### Finding the right biaxial strain in the (11-20) plane for the mean nearest-neighbour distance of MgGeO3 (R32)

We looked for the biaxial strain in the (11-20) plane that brings the mean nearest-neighbour distance of MgGeO3 (R32) to 1.955 Å, with a tolerance of 0.001 Å, using PBE in VASP 6.6.1. Only the settings -1.6, -0.8, 0, +0.8 and +1.6 % were possible for the runs.

At 0 %, the result is 1.953 Å.

Since stretching a crystal usually moves its atoms apart and our value was too low, it made sense to try +1.6 % next. That run gave 1.957 Å.

A linear estimate based on the last two runs gives about +0.80 %. We ran +0.8 %, as close to that as possible, and obtained 1.955 Å.

That lies within the tolerance of the target, so no more runs are needed.